Goal: a maximum zone-centre phonon frequency without LO shift of 193.5 cm⁻¹, within 20.0 cm⁻¹, among 13 crystals of space group Amm2. Method: LDA in CP2K, applied to one candidate after another.

The candidates and their known mean atomic mass:

```
candidate   mean atomic mass (u)
GeSnO3                      47.9
ZnHg3Te4                   147.2
ZnHg3Se4                   122.9
Si7Pb                       50.5
Al4As3P                     45.5
Si5Sn3                      62.1
GaIn3SbAs3                  95.1
GaIn3BiAs3                 106.0
Si5Ge3                      44.8
Ca2CdSb                     78.6
La2I3F3                     89.4
Si5Pb3                      95.3
Al4P3N                      26.9
```

The trend holds within crystals of space group Amm2. Earlier results link a higher mean atomic mass to a lower maximum zone-centre phonon frequency without LO shift in most cases. So the mean atomic mass guides the choice.

First candidate: GaIn3BiAs3, with a maximum zone-centre phonon frequency without LO shift of 218.5 cm⁻¹. The last result is too high. So the next candidate has a higher mean atomic mass: ZnHg3Se4, at 122.9 u. It gives 200.4 cm⁻¹. This is the crystal we were looking for. Its result matches the target, 193.5 cm⁻¹.